**Selecting among crystals that contain sodium by band gap**

Among 8 crystals that contain sodium, we searched for one with a band gap of 1.0 eV, within 0.1 eV, calculating the band gap with PBE in SIESTA 5.4.2 for one candidate at a time. The table below gives the known mean atomic mass of each candidate.

```
candidate      structure  mean atomic mass (u)
NaSr2LaTi4O12      P-42m                    36
NaCa2V3O10        P4/mmm                    26
Na2ZnSiO4             Pc                    25
Na3HfF8             Cmcm                    33
Na4H3F             Pm-3m                    14
NaNO2               Imm2                    17
Na2Te           P6_3/mmc                    58
NaLaTi2O6          I-42m                    35
```

Candidates were chosen according to earlier findings for crystals that contain sodium, in which a higher mean atomic mass mostly accompanied a smaller band gap.

The calculation for Na4H3F, the first candidate, yielded 3.8 eV. This result was too high, so a crystal with a higher mean atomic mass was taken next: NaSr2LaTi4O12, with 36 u, gave 1.8 eV. The result exceeded the target, so a candidate with a higher mean atomic mass was calculated next. For Na2Te, with 58 u, the result was 0.9 eV. The search among crystals ended here, as this candidate matched the target within the tolerance.